# Screening crystals that contain aluminium by mean nearest-neighbour distance

We calculate the mean nearest-neighbour distance of 13 crystals that contain aluminium with AM05 in SIESTA 5.4.2, one candidate at a time, until one comes within 0.030 Å of 1.769 Å. We already have the mean atomic mass of all candidates. Here it is:

```
candidate	mean atomic mass (u)
Al2O3 (R3m)	20.39
Al2Cu2Pt (R3m)	75.23
Al2GaIn5Sb2P6 (Pm)	70.45
AlAs (zinc blende)	50.95
AlAg3 (Fm-3m)	87.65
Al5AgS8 (F-43m)	35.66
ScAlGaIn3N6 (Cm)	47.51
ScAlO3 (R-3c)	23.99
LiAl5S8 (F-43m)	28.45
AlGa3H12 (R-3m)	15.52
Al2Cu (antifluorite)	39.17
NbAlRu2 (Heusler)	80.51
Al3Ni2 (R-3m)	39.67
```

Earlier results for crystals that contain aluminium show that those with a higher mean atomic mass mostly have a larger mean nearest-neighbour distance. This guides which candidate to try next. Our first calculation is for Al2O3, with a result of 1.871 Å. Too high, so we pick a candidate with a lower mean atomic mass. AlGa3H12 has 15.52 u and gives 1.755 Å. Since the value is within the tolerance, this is the crystal the search was meant to find.